**Picking one of the crystals of three elements by its density**

Here the question is which crystal among 11 crystals of three elements reaches a density of 5.2 g/cm³, within 0.3 g/cm³. We calculate the density candidate by candidate with EAM in LAMMPS. For each candidate we already know the mean atomic mass, as listed below.

| candidate | structure | mean atomic mass (u) |
|---|---|---|
| TaAg2W | Imm2 | 145.1 |
| Fe2Co2Ni | I4mm | 57.6 |
| Co6PdPt | P4/mmm | 81.9 |
| FeCoPt2 | P4/mmm | 126.2 |
| Co3Ni3Pt2 | P-4m2 | 92.9 |
| TiTaAl4 | F222 | 56.1 |
| Fe6Co5Pt | Pmmm | 68.7 |
| Co3Ni2Pt3 | Pmm2 | 109.9 |
| Fe2CoPd | P4/mmm | 69.3 |
| CoCu2Ag | Pmm2 | 73.5 |
| TaWMo | Fmm2 | 153.6 |

Earlier results for crystals of three elements show that those with a higher mean atomic mass mostly have a higher density, and we use this to guide the choice of candidates.

As a first candidate we take Co6PdPt, which gives 11.3 g/cm³. The result lies above the target. Following the rule of thumb, we pick a crystal whose mean atomic mass is lower, namely TiTaAl4 (56.1 u), and obtain 5.3 g/cm³. With this result the search is over, because this crystal is the one being sought.